The goal is to find the pressure that brings the change in volume per atom of TiSnPb2O6 (P4/mmm) to -5.739 %, with a tolerance of 0.200 %. Each run is a PBEsol calculation in VASP. Keep in mind that runs exist for 3, 6, 9 and 12 GPa only.

Our first run is at 6 GPa. The result is -3.122 %.

Too high so far. Since one run says nothing about the direction, we add a run at 12 GPa. It gives -5.778 %. This lies within the tolerance of the target, so no further runs are needed.